The search concerns TaCo3 (Cu3Au type) and asks which strain along [001] under uniaxial stress brings its volume per atom to 11.58 Å³, within 0.01 Å³. The answer is obtained from PBEsol calculations in VASP 6.6.1. Calculations are available only at -1, 0, +1 and +2 %.

Starting at +2 %, the calculation gives 11.63 Å³. The value obtained so far is too high. Since stretching a crystal usually gives it more volume, the next setting is 0 %, which gives 11.54 Å³. A linear estimate from the last two runs places the target at about +0.9 %. The run is made at +1 %, the nearest available setting, and gives 11.58 Å³. The value is thus close enough to the target of 11.58 Å³, and the search concludes.

The table below summarises every run described above, in the sequence in which it was performed.

| strain (%) | volume per atom (Å³) |
|---|---|
| 2 | 11.63 |
| 0 | 11.54 |
| 1 | 11.58 |